Which of 13 films with (100) faces has an ionisation energy of 6.5 eV, within 0.1 eV? The ionisation energy is calculated for one candidate at a time, with PBE in Quantum ESPRESSO 7.5.

Earlier calculations give the band gap of each candidate. The table lists these values.

```
candidate          crystal structure                    film  band gap (eV)
Zn4BeSe5(100)                  I-4m2                   7.9 Å            2.0
YSc4N5(100)                     C2/m                   9.4 Å            0.7
LaCuSO(100)                   P4/nmm                   8.0 Å            1.7
ScGaO3(100)                     C2/m                  12.7 Å            3.4
NaBiSeS(100)                  Pmn2_1                   8.4 Å            0.6
In6BiSb2AsP2(100)                  –  9 Å, Bi at the surface            0.2
Li2SO4(100)                   P2_1/c                   8.1 Å            5.8
ZnHg4Te5(100)                  I-4m2                   7.0 Å            0.8
YTeF(100)                     P4/nmm                  10.1 Å            0.9
SnSiO4(100)                        –   9 Å, O at the surface            1.9
Ge4Se5S3(100)                     C2                   5.1 Å            1.3
Al6Ga4Sb5As5(100)                  –  8 Å, Sb at the surface            0.6
ZnCu2PbS4(100)                   I-4                   5.5 Å            0.7
```

Among films with (100) faces, a larger band gap mostly goes with a higher ionisation energy. This follows from earlier results and guides the search.

The first candidate is ZnCu2PbS4(100). Its ionisation energy comes out at 5.0 eV. The value falls short of the target. Zn4BeSe5(100), whose band gap is larger at 2.0 eV, is calculated next. It gives 5.7 eV. A linear estimate from the last two results gives a band gap of about 3.5 eV. The closest remaining candidate is ScGaO3(100), at 3.4 eV. It gives 6.5 eV. This crystal is the one we looked for. The search ends here.